### TaNbAsP (Imm2): adjusting biaxial strain in the (010) plane to reach a chosen density

This section searches for the biaxial strain in the (010) plane that brings the density of TaNbAsP (Imm2) to 9.625 g/cm³, within 0.020 g/cm³. All runs use PBE in CP2K. The calculations are possible at -3.6, -2.4, -1.2 and 0 % and at no other setting.

We start at 0 % and obtain 9.386 g/cm³. So far the result is too low. We know that stretching a crystal usually lowers its density. This points to -1.2 %, which yields 9.510 g/cm³. From a linear estimate based on the last two runs, we expect the target near -2.3 %. We run at -2.4 %, the closest available setting, and obtain 9.636 g/cm³. This meets the target of 9.625 g/cm³ within the tolerance, and the search finishes after three runs.